### Biaxial strain in the (001) plane and the volume per atom of Al3AsP2 (C222)

Calculations with PBEsol in GPAW 26.7.0 show at which biaxial strain in the (001) plane the volume per atom of Al3AsP2 (C222) comes to 21.403 Å³, within 0.030 Å³. The available settings are 0, +0.8, +1.6 and +2.4 %. No others can be used.

The search begins at +0.8 %, with a result of 21.461 Å³. The value so far is too high. It is known that stretching a crystal usually gives it more volume. The next run therefore used 0 % and gave 21.299 Å³. The search stops here with no match. The results for 0 % and +0.8 % enclose the target of 21.403 Å³, but neither is close enough. Of the two, +0.8 % is closer, with 21.461 Å³. A linear estimate puts the target at about +0.51 %.